# Screening crystals of space group Cmmm that contain oxygen for a target band gap

To find a crystal among 15 crystals of space group Cmmm that contain oxygen whose band gap equals 0.8 eV within 0.1 eV, we calculated the band gap candidate by candidate using vdW-DF-cx in SIESTA 5.4.2.

Earlier calculations provide the formation energy for each candidate, and these values are collected in the following table.

```
candidate,formation energy (eV/atom)
LiLa4CuO8,-3.0271
RuPbO4,-0.9644
LiLa4AuO8,-2.8309
GaInO2,-1.3332
SiGeO4,-2.2135
LiGaO2,-2.0658
TiIrO4,-2.0797
GaAgO2,-1.1397
GaCuO2,-1.1786
TaBiO4,-2.2145
Ta2O5,-2.9772
NbBiO4,-2.0973
BiSbO4,-1.2161
TiNbO4,-3.0079
BaSrHf2O6,-3.6773
```

For crystals of space group Cmmm that contain oxygen, a higher formation energy has mostly been found alongside a smaller band gap in earlier results, which informed the order in which candidates were examined.

The first candidate, TiNbO4, gives a band gap of 0.0 eV.

This is below the target, so we turned to a crystal with a lower formation energy, namely BaSrHf2O6 (-3.6773 eV/atom), which gives 3.6 eV.

Going by a linear estimate through the last two results, the target lies at a formation energy near -3.1567 eV/atom. Among the remaining crystals, LiLa4CuO8 is closest with -3.0271 eV/atom, and it gives 0.6 eV.

With the aim of reaching 0.8 eV, the search was guided by a rule that, together with the values computed so far, narrows the formation energy of the wanted crystal to between -3.6773 eV/atom and -3.0271 eV/atom. Since no candidate left untried has a formation energy in this window, the search stops at this point. In three runs, the nearest value was 0.6 eV, found for LiLa4CuO8.